# Which of the gallium-doped crystals has the maximum gap near the Fermi level we want

The question is which of 14 gallium-doped crystals has a maximum gap near the Fermi level of 1.1 eV, within 0.2 eV. I calculated the maximum gap near the Fermi level for one candidate at a time, with HSE06 in the unnamed plane-wave code. Each candidate's distance to the site's neighbours is known from earlier calculations, as follows:

\begin{tabular}{lrrr}
\hline
candidate & crystal structure & defect & mean distance to neighbours (Å) \\
\hline
In2CdO4 & spinel & Ga-doped, cell of 56 atoms & 2.034 \\
AlBiO3 & R3c & Ga-doped, cell of 40 atoms & 1.982 \\
Al6InSb7 & R3m & Ga-doped, cell of 56 atoms & 2.648 \\
Cu2ZnSnSe4 & I-4 & Ga-doped, cell of 32 atoms & 2.460 \\
In2S3 & R-3c & Ga-doped, cell of 30 atoms & 2.508 \\
Cu2GeO4 & I4\_1/amd & Ga-doped, cell of 28 atoms & 1.862 \\
CdAg2SiS4 & Pmn2\_1 & Ga-doped, cell of 32 atoms & 2.276 \\
InCuTe2 & I-42d & Ga-doped, cell of 32 atoms & 2.669 \\
ScZn3AlO6 & R3m & Ga-doped, cell of 44 atoms & 1.884 \\
Sr4SnO6 & R-3c & Ga-doped, cell of 44 atoms & 2.035 \\
SiSn6O8 & F-43m & Ga-doped, cell of 30 atoms & 1.872 \\
MgAl2O4 & Cmcm & Ga-doped, cell of 70 atoms & 1.978 \\
Si6Ge3Sn & Imm2 & Ga-doped, cell of 30 atoms & 2.423 \\
ZnGeP2 & I-42d & Ga-doped, cell of 40 atoms & 2.379 \\
\hline
\end{tabular}

For gallium-doped crystals, earlier results link the two properties in opposite directions. Those with a larger distance to the site's neighbours mostly have a smaller maximum gap near the Fermi level. I picked candidates on that basis.

The search began with Ga-doped Al6InSb7. That gives 1.5 eV.

The value is too high. Next came Ga-doped InCuTe2, with a larger distance to the site's neighbours of 2.669 Å. That gives 1.1 eV.

So this is the crystal that meets 1.1 eV.